The formation energy of crystals that contain molybdenum and the search for a target value

The aim is to find, among 15 crystals that contain molybdenum, a crystal whose formation energy is −1.80 eV/atom within 0.07 eV/atom. Each candidate is calculated in turn with PBEsol in Quantum ESPRESSO 7.5. Each candidate's mean nearest-neighbour distance is known from earlier calculations and appears in the following table.

| candidate | structure | mean nearest-neighbour distance (Å) |
|---|---|---|
| MoAs | NiAs type | 2.54 |
| Nb4MoCN4 | P3m1 | 2.19 |
| WMo2N | P6_3/mmc | 2.29 |
| PtWMo2 | P4/mmm | 2.77 |
| HfW3Mo2N6 | P-3m1 | 2.18 |
| MoAs | Pnma | 2.53 |
| Mo3O | P-31c | 2.15 |
| AlMo3C2 | P6_3/mmc | 2.21 |
| Re3MoO12 | P4/mmm | 1.87 |
| CrWMoO9 | P2/m | 1.84 |
| TiRu2Mo | P4/mmm | 2.62 |
| TiMoN2 | R3m | 1.94 |
| MoAs | I4_1md | 2.54 |
| HfMoGe | I4mm | 2.75 |
| V3Mo | Cmcm | 2.54 |

Earlier results for crystals that contain molybdenum link mean nearest-neighbour distance and formation energy: where the mean nearest-neighbour distance is larger, the formation energy is mostly higher. This rule guides the search.

The first calculation, for HfMoGe, gives −0.33 eV/atom. The result is too high. Next is Re3MoO12, whose mean nearest-neighbour distance is smaller at 1.87 Å, and it gives −1.80 eV/atom. This crystal is the one that was looked for, so the search ends here.